At what pressure does the mean nearest-neighbour distance of ZnCdO2 (P3m1) come to 1.995 Å, within 0.004 Å? Calculations with PET-OMAD-S in UPET will settle this. The calculations are limited to a fixed set of settings, namely 0, 5, 10 and 20 GPa, and no values in between are available.

The first calculation is done at 0 GPa. It gives 2.043 Å. The value so far is too high. Since pressure usually brings the atoms closer together, the next setting should lie on the side this indicates, and so we take 10 GPa, which gives 1.996 Å. That meets the tolerance, and we can stop after two runs.